We determine, through calculations with rev-vdW-DF2 in VASP 6.6.1, the pressure at which the lattice parameter b of Sc2Sb2Te3Se3 (Pm) equals 4.00 Å within 0.01 Å. Because the runs could be performed only at 0, 1, 2 and 4 GPa, the search for the wanted value is restricted to these settings.

A first calculation at 0 GPa gives 4.06 Å. The value so far was too high. Because pressure usually shortens the lattice parameters, the next run used 2 GPa, which gave 4.00 Å. After two runs, the setting 2 GPa gives 4.00 Å, which meets the target of 4.00 Å.